## Selection of a crystal by minimum direct gap from crystals of space group Imm2

Among 10 crystals of space group Imm2, one with a minimum direct gap of 1.560 eV, within 0.050 eV, is sought. The minimum direct gap is calculated for one candidate after another with rSCAN in VASP. Structures relaxed previously with r2SCAN were used for these calculations. Each candidate is listed below with its mean atomic mass, known in advance.

\begin{tabular}{lr}
\hline
candidate & mean atomic mass (u) \\
\hline
Li2GeSe3 & 53.9 \\
Al3Sb2As & 66.6 \\
In3SbP2 & 88.0 \\
Ga3SbAsP & 72.8 \\
Zr2Pb4Sb2O13 & 69.7 \\
Zn3TeSeS & 72.5 \\
Al2GaSb2As & 73.7 \\
Ga5As3P2 & 63.5 \\
YScInN3 & 48.5 \\
YScAlN3 & 33.8 \\
\hline
\end{tabular}

Earlier results for crystals of space group Imm2 indicate that a higher mean atomic mass mostly comes with a smaller minimum direct gap, and the candidates are chosen with this in mind.

For Zr2Pb4Sb2O13, taken first, the minimum direct gap is found to be 2.484 eV. The result exceeds the target, and a candidate with a higher mean atomic mass is therefore chosen, namely In3SbP2 (88.0 u). It yields 0.284 eV. The last two results, joined by a straight line, suggest a mean atomic mass of about 77.4 u. Among those left, Al2GaSb2As (73.7 u) is closest, and it gives 0.894 eV. The value lies below the target. The next candidate, Zn3TeSeS, has a lower mean atomic mass (72.5 u) and yields 1.584 eV. For Zn3TeSeS, the result of 1.584 eV meets the target of 1.560 eV. The search required four runs.